**Target longitudinal speed of sound of Si2GeSn (Pmm2): search over biaxial strain in the (001) plane**

For Si2GeSn (Pmm2), the biaxial strain in the (001) plane is to be found at which the longitudinal speed of sound equals 5.39 km/s to within 0.01 km/s. The question is answered by calculations with PBEsol, using Quantum ESPRESSO. No settings other than 0, +0.75, +1.5 and +2.25 % were considered in the calculations.

The search is started at +0.75 %, where 5.44 km/s is obtained.

The value is too high. Since one run does not show which way to go, a second run is made at +2.25 %. It gives 5.33 km/s.

The last two runs, joined by a straight line, place the target at about +1.43 %. At +1.5 %, the nearest setting available, 5.39 km/s is obtained.

The target 5.39 km/s is thereby reached within the tolerance, and no further runs were made.